Using PBEsol in VASP 6.6.1, we search for the strain along [100] under uniaxial stress at which YSc2N3 (Immm) has a volume per atom of 12.290 Å³, to within 0.006 Å³. Calculations are available only at -0.5, 0, +0.5 and +1 %.

We begin at +1 %, which gives 12.329 Å³. It is known that stretching a crystal usually gives it more volume. As the result was too high, the search moved to +0.5 % and obtained 12.291 Å³. The result meets the target of 12.290 Å³ within the tolerance, ending the search after two runs.